Picking one of the crystals of space group P4mm that contain silicon by its density

We want to find, among 15 crystals of space group P4mm that contain silicon, one with a density of 7.833 g/cm³, give or take 0.200 g/cm³. I calculate the density with SevenNet-l3i5 in SevenNet 0.13.0 for one candidate after the other.

We already know the mean atomic mass of all the candidates. They are listed here:

<table>
<tr><th>candidate</th><th>mean atomic mass (u)</th></tr>
<tr><td>WMoSi3Ge</td><td>73</td></tr>
<tr><td>Pd3IrSi4</td><td>78</td></tr>
<tr><td>ScVSi2S2</td><td>36</td></tr>
<tr><td>Zr2V2SiGe</td><td>64</td></tr>
<tr><td>PdRu2Si3</td><td>65</td></tr>
<tr><td>SrZrPd4Si4</td><td>72</td></tr>
<tr><td>Nb2V2SiGe</td><td>65</td></tr>
<tr><td>Hf2V2SiGe</td><td>93</td></tr>
<tr><td>SrZrCu4Si4</td><td>55</td></tr>
<tr><td>Pd3PtSi4</td><td>78</td></tr>
<tr><td>Ni3PdPt2Si6</td><td>70</td></tr>
<tr><td>TaWSi3Ge</td><td>87</td></tr>
<tr><td>CoPd3Si4</td><td>61</td></tr>
<tr><td>CoNiPd2Si4</td><td>55</td></tr>
<tr><td>Ni3Pt2MoSi6</td><td>69</td></tr>
</table>

Earlier results for crystals of space group P4mm that contain silicon show that those with a higher mean atomic mass mostly have a higher density, so I used that to guide the choice. I started with Pd3PtSi4, which gave 8.880 g/cm³. That is too high, so the next candidate has a lower mean atomic mass: Ni3Pt2MoSi6, with 69 u. It gave 8.682 g/cm³. The value is too high, so the next choice was CoPd3Si4, whose mean atomic mass is lower at 61 u. It came out at 7.393 g/cm³. A linear estimate from the last two results points to a mean atomic mass of about 64 u. I took Zr2V2SiGe, the nearest of those left with 64 u, and got 6.346 g/cm³. Here the rule of thumb failed: Zr2V2SiGe moved the result away from the target. Other things besides the mean atomic mass play a part, and the search went on. Since the result is below the target, I moved to a higher mean atomic mass and took PdRu2Si3 (65 u), which gave 7.872 g/cm³. Since that is close enough to 7.833 g/cm³, this crystal is the one the search was meant to find, and the search ends after five runs.